Matching a wanted bulk modulus among crystals of three elements

Among 12 crystals of three elements, we seek one whose bulk modulus is 60 GPa, within 9 GPa. Calculations with PBEsol in VASP 6.6.1 check the candidates one at a time. Earlier calculations give the mean nearest-neighbour distance of each candidate. The table lists them.

| candidate | structure | mean nearest-neighbour distance (Å) |
|---|---|---|
| VAlC2 | R-3m | 2.07 |
| CuAg3I4 | P-43m | 2.66 |
| AlW2N | P6_3/mmc | 2.32 |
| ZnSnO3 | R32 | 2.03 |
| ZnBe2Cu3 | P-3m1 | 2.34 |
| MgAgP | P4/nmm | 2.60 |
| Ba2SeS3 | P1 | 2.50 |
| ZrCu2Si2 | I4/mmm | 2.42 |
| AuSi2P3 | Imm2 | 2.26 |
| Hf4C3N | Pm-3m | 2.29 |
| SiGe3C4 | P-43m | 1.93 |
| GaAlP2 | P3m1 | 2.36 |

Earlier results give a useful hint, at least for crystals of three elements. The mean nearest-neighbour distances and bulk moduli mostly move in opposite directions. So a candidate with a larger mean nearest-neighbour distance likely has a lower bulk modulus. The search begins with Hf4C3N. The calculation gives 266 GPa. The result is above the target. We turn to a crystal with a larger mean nearest-neighbour distance: CuAg3I4, at 2.66 Å. Its result is 37 GPa. Draw a straight line through the last two points. It reaches the target at a mean nearest-neighbour distance of roughly 2.62 Å. MgAgP, at 2.60 Å, is the closest match left. It gives 88 GPa. The search ends here without a match. Going by the results so far and the rule behind the search, the wanted crystal should have a mean nearest-neighbour distance between 2.60 Å and 2.66 Å. None of the untried candidates falls in that range. The closest result came from CuAg3I4, at 37 GPa.